To find the share of S replaced by Se at which WMo3S8 (Imm2) attains a formation energy of −0.951 eV/atom, within 0.020 eV/atom, we performed a series of MACE-MPA-0+D3(BJ) calculations with MACE. Since runs are possible only at 0, 12.5, 50, 75 and 100 %, the answer is restricted to these values.

The first calculation, at 75 %, gives −0.743 eV/atom.
The result lies above the target. Because one run alone does not indicate the direction of change, we carried out a second calculation at 100 %, which yields −0.676 eV/atom.
Since the change went the wrong way, the following run was placed on the opposite side, at 12.5 %. It gives −0.942 eV/atom.
This is close enough to the target of −0.951 eV/atom to fall within the tolerance, which ended the search.